Finding the pressure that gives CoGe (P2_13) a target mean nearest-neighbour distance

At which pressure does the mean nearest-neighbour distance of CoGe (P2_13) reach 2.3638 Å, within 0.0020 Å? Answered by PBE calculations in GPAW 26.7.0. Choice of setting is restricted to 0, 5, 10, 15 and 20 GPa.

Run 1, at 0 GPa, gives 2.3822 Å. Pressure usually brings the atoms closer together. With the value too high, this points to 10 GPa, which gives 2.3651 Å. This is within tolerance, and the search ends after two runs.